Screening crystals that contain magnesium for a target cohesive energy

Among 12 crystals that contain magnesium, the aim is a cohesive energy of 4.99 eV/atom within 0.08 eV/atom. Candidates are calculated one after another with RPA@HF in VASP 6.6.1. With r2SCAN, the crystal structures had been relaxed prior to the calculations reported here. For each candidate, the table gives the known mean atomic mass.

| candidate | mean atomic mass (u) |
|---|---|
| MgSe (rock salt) | 51.64 |
| Ca2MgO3 (P-3m1) | 25.41 |
| MgSe (wurtzite) | 51.64 |
| MgCdSeS (Pmm2) | 61.94 |
| MgAs2O6 (C2/m) | 30.02 |
| MgC2 (P4_2/mnm) | 16.11 |
| MgTe (NiAs type) | 75.95 |
| MgZnO2 (P-4m2) | 30.42 |
| Mg2AsN3 (Cmc2_1) | 27.59 |
| MgSe (NiAs type) | 51.64 |
| MgInAsSe (R3m) | 73.25 |
| CaMgC4 (Cmmm) | 18.74 |

Since earlier results for crystals that contain magnesium show a lower cohesive energy mostly where the mean atomic mass is higher, the candidates are chosen with this in mind. A first calculation, for MgSe (rock salt), yields a cohesive energy of 3.35 eV/atom. For MgC2, chosen for its lower mean atomic mass of 16.11 u after a result that was too low, the calculation gives 4.98 eV/atom. The target of 4.99 eV/atom is met within the tolerance by this crystal, and no further candidates are needed.